### Selecting from films that contain selenium by ionisation energy

Using GPAW with LDA, we go through 13 films that contain selenium, one at a time, to find an ionisation energy of 5.054 eV within 0.060 eV. We took structures that had already been relaxed with PBE.

Here is the band gap of each candidate, as found in earlier calculations.

| candidate | crystal structure | film | band gap (eV) |
|---|---|---|---|
| MgCdSeS(11-20) | P3m1 | 8.4 Å | 2.0 |
| ZnBe3TeSe2S(010) | Cm | 3.8 Å | 1.7 |
| Pb2SeS(110) | P4mm | 18.4 Å | 0.9 |
| Zn2CdSe2S(010) | Cm | 6.1 Å | 1.7 |
| InCuSe2(110) | I-42d | 4.2 Å | 1.2 |
| SnPbSeS(11-20) | R3m | 8.5 Å | 1.0 |
| ZnHg2SeS2(11-20) | P3m1 | 8.3 Å | 0.9 |
| Te5Se(100) | C2 | 17.5 Å | 0.3 |
| Si5Se2S8(110) | – | 10 Å, Se at the surface | 2.0 |
| ZnSe(110) | zinc blende | 6.1 Å | 1.8 |
| Zr2SeO3(010) | – | 10 Å, Se at the surface | 1.7 |
| SnPb2SeS2(11-20) | P3m1 | 8.5 Å | 1.0 |
| Hg3TeSe2(110) | – | 7 Å, Se at the surface | 0.5 |

For films that contain selenium, earlier results suggest a simple guide: a larger band gap usually comes with a higher ionisation energy.

The first candidate is Zr2SeO3(010), with an ionisation energy of 6.719 eV. With the result above the target, the next choice is Te5Se(100), which has a smaller band gap of 0.3 eV. Its result is 5.086 eV. That lies close enough to 5.054 eV, so this is the crystal the search was meant to find.